We search 9 crystals of four elements for a maximum zone-centre phonon frequency without LO shift of 385 cm⁻¹ within 30 cm⁻¹, computing one candidate at a time with PET-MAD-S 1.6 in UPET. Here is the known mean atomic mass of each candidate.

```
candidate,structure,mean atomic mass (u)
TiInAgPd,F-43m,94
Ba2Hf2N3Cl3,P-4m2,78
Ta5NbV2C8,P2/m,75
Ga2B3Sb2N3,Cm,46
Cs2SeBrF6,Fm-3m,54
InAgAuSn,P3m1,135
Li4PbSe2I2,P4/mmm,72
ZrTiNb2N4,I-4m2,48
Zn3CdHgSe5,Imm2,90
```

The choice follows a trend from earlier results for crystals of four elements. Where the mean atomic mass is higher, the maximum zone-centre phonon frequency without LO shift is mostly lower.

1. Ga2B3Sb2N3 comes first, with a maximum zone-centre phonon frequency without LO shift of 1020 cm⁻¹.
2. To bring the value down, you take Zn3CdHgSe5, with a higher mean atomic mass (90 u), and obtain 226 cm⁻¹.
3. A straight line through the two latest results reaches the target at a mean atomic mass of about 81 u. The best match left is Ba2Hf2N3Cl3 (78 u), and it yields 889 cm⁻¹.

None of the untried candidates has a mean atomic mass between 78 u and 90 u, the range that the results and the search rule point to. The search therefore ends without a match after three runs. The closest value comes from Zn3CdHgSe5: 226 cm⁻¹.